## Finding the biaxial strain in the (0001) plane that gave HfTi2Mo3N6 (P3m1) a set mean nearest-neighbour distance

Calculations with PBEsol in VASP 6.6.1 were used to find the biaxial strain in the (0001) plane that brought the mean nearest-neighbour distance of HfTi2Mo3N6 (P3m1) to 2.1404 Å, within 0.0010 Å. Runs were possible only at -1.6, -0.8, 0, +0.8 and +1.6 %.

The series began at 0 %, with a result of 2.1535 Å. So far the result was too high. It is known that stretching a crystal usually moves its atoms apart. On that basis -0.8 % was chosen next. It gave 2.1467 Å. From a straight line through the last two points, the target lay at about -1.54 %. At -1.6 %, the nearest available setting, the result was 2.1402 Å. The search ended here, since the result was inside the tolerance. Total: three runs.